The question is which of 10 crystals that contain calcium has a maximum zone-centre phonon frequency without LO shift of 384.9 cm⁻¹, within 20.0 cm⁻¹. I calculated the maximum zone-centre phonon frequency without LO shift with r2SCAN in the unnamed code, one candidate at a time.

Here is the bulk modulus for each candidate, taken from earlier calculations:

```
candidate                  bulk modulus (GPa)
BaCaNb2O6 (P4/mmm)                      188.7
CaCoNiSn2 (I-4m2)                        74.5
BaCaHf2O6 (P4/mmm)                      172.9
CaCdGeP2 (P6_3mc)                        55.7
Ca3SiSe (Imma)                           35.3
CaCoNiSi2 (I-4m2)                       115.6
Sr2Ca2As2O (Imm2)                        53.4
CaCuSe2 (P4/mmm)                         56.5
CaNbO3 (cubic perovskite)               193.6
BaCaSn2O6 (P4/mmm)                      164.4
```

For crystals that contain calcium, earlier results suggest that those with a higher bulk modulus mostly have a higher maximum zone-centre phonon frequency without LO shift too. That helps narrow down which candidate to try.

First up: CaCdGeP2, with a maximum zone-centre phonon frequency without LO shift of 310.6 cm⁻¹.

Since the result is below the target, I picked a crystal with a higher bulk modulus, CaCuSe2 with 56.5 GPa, and got 236.4 cm⁻¹.

CaCuSe2 went in the opposite direction to what the bulk modulus suggested, so the bulk modulus is only a rough guide. Since the result is below the target, I picked a crystal with a higher bulk modulus, CaCoNiSi2 with 115.6 GPa, and got 376.2 cm⁻¹.

This one meets the target of 384.9 cm⁻¹, so the search ends here after three runs.